To find the share of Sc replaced by Ti at which ScRu (CsCl type) has a density of 8.41 g/cm³ (within 0.06 g/cm³), I did a series of PBEsol runs with Quantum ESPRESSO. We can run at 0, 33.3, 66.7 and 100 %, but not at anything in between or beyond those.

To begin with I did a run at 33.3 % and got 8.02 g/cm³. Since the result is below the target and one run says nothing about the direction, I ran a second calculation at 100 %, which came to 8.75 g/cm³. Going by a straight line through the two most recent runs, the target should lie near 69 %. I used the nearest available setting, 66.7 %, which gave 8.38 g/cm³. That falls within the tolerance, so no further runs were needed.